# The biaxial strain in the (0001) plane needed for a chosen band gap in SnS2 (CdI2 type)

The question is at which biaxial strain in the (0001) plane the band gap of SnS2 (CdI2 type) reaches 1.10 eV, within 0.02 eV. We answer it with PBE+D3(BJ) calculations in Quantum ESPRESSO 7.5. The available runs are at -2, -1, 0, +1 and +2 % only.

At 0 % the result is 1.20 eV. Too high, and with a single point the direction is unclear. A second run at -2 % gives 1.35 eV. Drawing a line through the last two points puts the target near +1.3 %. We take +1 %, the closest option, and get 1.11 eV. That is within the tolerance, so the search stops here.

The table below lists every run described above, in the order they were made.

| strain (%) | band gap (eV) |
|---|---|
| 0 | 1.20 |
| -2 | 1.35 |
| 1 | 1.11 |